Which of 10 crystals that contain barium has a mean nearest-neighbour distance of 4.26 Å within 0.03 Å is determined by PBE calculations in the unnamed plane-wave code, one candidate at a time. The mean atomic mass of each candidate is already known:

| candidate | mean atomic mass (u) |
|---|---|
| BaTiO3 (P6_3/mmc) | 46.6 |
| Ba2MoPbO6 (P4/mmm) | 67.4 |
| Ba2TiSnO6 (P4mm) | 53.7 |
| BaSr (CsCl type) | 112.5 |
| Ba2VSbO6 (Amm2) | 54.3 |
| Ba2HfNbO6 (P4/mmm) | 64.2 |
| Ba3EuO4 (Pm-3m) | 78.5 |
| BaGeO3 (R32) | 51.6 |
| BaSr2MgSn2O8 (P-3m1) | 50.2 |
| Ba2SrTi3O9 (P4/mmm) | 43.3 |

For crystals that contain barium, earlier results show mean atomic masses and mean nearest-neighbour distances rising together in most cases, and the choice of candidates follows this.

The search begins with Ba2TiSnO6, at 2.15 Å. The result is too low. Next is BaSr, whose mean atomic mass is higher (112.5 u), giving 4.25 Å. This crystal satisfies the target within tolerance and is the one sought.